Here the density of states near the Fermi level of Hf4CN (Cmmm) should come out at 0.931 states/eV per atom, within 0.020 states/eV per atom. The unknown is the thickness of a film with (010) faces. We search for it with PBEsol runs in Quantum ESPRESSO. Calculations can be run at 3.8, 7.5, 11.3 and 15.1 Å, and at no other setting.

To begin, we take 11.3 Å. This yields 0.733 states/eV per atom. The value is below the target. To find out which way to move, we add a run at 15.1 Å. This gives 0.624 states/eV per atom.

The value moved away from the target. So we go the other way, to 7.5 Å. This gives 0.817 states/eV per atom. The value moved towards the target but did not reach it. So we carry on to 3.8 Å. It gives 0.930 states/eV per atom. This is within the tolerance, so the search ends.